This section follows a search among 16 point defects in crystals that contain silicon for a substitution energy of 3.4 eV, within 0.2 eV, in which the candidates are calculated one at a time with PBEsol in VASP 6.6.1. Previous calculations have already established the change in volume per atom of the candidates, and these values are listed here.

<table>
<tr><th>candidate</th><th>crystal structure</th><th>defect</th><th>change in volume (%)</th></tr>
<tr><td>CoNi3Si8</td><td>Pm-3m</td><td>Mn-doped, cell of 24 atoms</td><td>0.0</td></tr>
<tr><td>ZrSiS</td><td>Cmme</td><td>P-doped, +1.6% biaxial strain in the (110) plane, cell of 24 atoms</td><td>0.1</td></tr>
<tr><td>Al2SiO5</td><td>Pnnm</td><td>Ga-doped, cell of 32 atoms</td><td>1.1</td></tr>
<tr><td>WMoSi3Ge</td><td>P4mm</td><td>Sn-doped, cell of 24 atoms</td><td>2.8</td></tr>
<tr><td>SiAs2</td><td>Pa-3</td><td>Te-doped, cell of 24 atoms</td><td>2.4</td></tr>
<tr><td>Ti3Co3Si2Ge</td><td>P-6</td><td>Ga-doped, cell of 27 atoms</td><td>0.7</td></tr>
<tr><td>Hf2Si3C5</td><td>P3m1</td><td>Y-doped, cell of 40 atoms</td><td>1.0</td></tr>
<tr><td>Co8Si7Ge</td><td>R3</td><td>Ni-doped, cell of 32 atoms</td><td>0.3</td></tr>
<tr><td>Si3Sn3N8</td><td>P-6</td><td>In-doped, cell of 28 atoms</td><td>4.1</td></tr>
<tr><td>Si2GeC</td><td>Pmm2</td><td>N-doped, cell of 32 atoms</td><td>-0.9</td></tr>
<tr><td>Ge2SiN4</td><td>R3m</td><td>Sb-doped, cell of 28 atoms</td><td>3.6</td></tr>
<tr><td>WMoSi4</td><td>P2</td><td>Nb-doped, cell of 36 atoms</td><td>0.6</td></tr>
<tr><td>NaCaSiHO4</td><td>P2_1</td><td>Mg-doped, cell of 32 atoms</td><td>0.5</td></tr>
<tr><td>Ti5Si3C</td><td>P6_3/mcm</td><td>V-doped, cell of 36 atoms</td><td>-0.8</td></tr>
<tr><td>NaAlSi</td><td>P4/nmm</td><td>Fe-doped, +0.75% biaxial strain in the (001) plane, cell of 24 atoms</td><td>-0.5</td></tr>
<tr><td>Si3Ge2C</td><td>P3m1</td><td>Ga-doped, cell of 24 atoms</td><td>0.2</td></tr>
</table>

Earlier results for point defects in crystals that contain silicon show that those with a larger change in volume per atom mostly have a higher substitution energy as well, and this guides the choice among the candidates.

The first candidate is V-doped Ti5Si3C, whose substitution energy comes out as 0.0 eV. Since the result falls short of the target, we turn to a larger change in volume per atom and take Te-doped SiAs2, with 2.4 %, which gives 0.5 eV. This is too low, so a crystal with a larger change in volume per atom comes next: In-doped Si3Sn3N8, whose change in volume per atom is 4.1 %. It gives 4.6 eV. The last two results, read as a straight line, place the target at a change in volume per atom of about 3.6 %. This points to Sb-doped Ge2SiN4, the nearest of the remaining candidates at 3.6 %, which gives 3.3 eV. This is the crystal that was sought, and the search ends here.